# A prescribed maximum zone-centre phonon frequency without LO shift for SiGe (R-3m) and the biaxial strain in the (11-20) plane required to reach it

The following question is considered: at which biaxial strain in the (11-20) plane is a maximum zone-centre phonon frequency without LO shift of 470.4 cm⁻¹ obtained for SiGe (R-3m), within 1.0 cm⁻¹? It is answered by calculations with PBEsol in GPAW 26.7.0. The settings open to calculation are restricted to -1.5, -1, -0.5 and 0 %.

The starting point is -1 %, for which 479.4 cm⁻¹ is found. Because the value is too high and the direction of the required change is not yet known, a second calculation is performed at 0 %. The result is 468.2 cm⁻¹. With the target enclosed by the runs at -1 % and 0 %, the intermediate setting -0.5 % is chosen next. It gives 473.8 cm⁻¹. The search ends without a setting that satisfies the tolerance. The target of 470.4 cm⁻¹ is enclosed by the results for -0.5 % and 0 %, two neighbouring settings, and the smaller deviation is found at 0 %, where the value is 468.2 cm⁻¹. Linear interpolation places the target at about -0.20 %.